# Tuning the density of Ti3TaAl2C2 (P3m1) through the biaxial strain in the (10-10) plane

The aim is to find the biaxial strain in the (10-10) plane at which the density of Ti3TaAl2C2 (P3m1) reaches 6.16 g/cm³, within 0.01 g/cm³. Calculations with PET-OMAD-S in UPET 0.3.1 are used to answer this. The choice is limited to -0.75, 0, +0.75 and +1.5 %, because runs were possible only at these settings.

At 0 %, the first calculation gives 6.10 g/cm³. Up to this point the value was too low. It is known that stretching a crystal usually lowers its density, so the search moved to -0.75 % and obtained 6.16 g/cm³. The result lies close enough to 6.16 g/cm³ to count as a match, and the search stopped here.